## A survey of crystals of space group P4mm in search of a wanted volume per atom

The task is to pick, from 12 crystals of space group P4mm, a crystal with a volume per atom of 15.8 Å³ within 0.5 Å³. We calculate the volume per atom with PBE in the unnamed plane-wave code, one candidate at a time.

The candidates and their known mean atomic mass are these:

```
candidate  mean atomic mass (u)
Te2I3                     127.2
BaCu3                      82.0
Al5H                       22.7
Mn2Te3S                    87.5
Li2TaO3                    40.5
ScHf2O2                    86.8
VCuSi3                     39.7
VPbO3                      61.2
Be3S5                      23.4
Ga2PdTe2                  100.2
In3AuPt                   147.3
Ti3PdSi                    55.6
```

For crystals of space group P4mm, a higher mean atomic mass mostly goes with a larger volume per atom, as earlier results show. We use this to choose among the candidates.

Starting with Ga2PdTe2, we obtain 29.5 Å³. The result is too high. Following the rule of thumb, we pick VCuSi3, which has a lower mean atomic mass of 39.7 u, and obtain 15.8 Å³. That settles the search: this crystal is the one that was looked for.